Using PBE in VASP, we look for the pressure that brings the lattice parameter a of KNb2BiO6 (P4/mmm) to 3.977 Å, within 0.003 Å. The runs can only be made at the following settings: 0, 2.5, 5 and 10 GPa.

We start at 0 GPa. This gives 4.043 Å. At this point the value is too high. It is known that pressure usually shortens the lattice parameters, so the search moves to 5 GPa. The result there is 4.008 Å. Following a straight line through the last two points, the target should lie near 9.4 GPa. So the next run is at 10 GPa, the closest setting, and gives 3.977 Å. With 3.977 Å at 10 GPa, the target is reached, and the search is complete.

All runs described so far are summarised below, in the order in which they were performed.

```
pressure (GPa)  a (Å)
0               4.043
5               4.008
10              3.977
```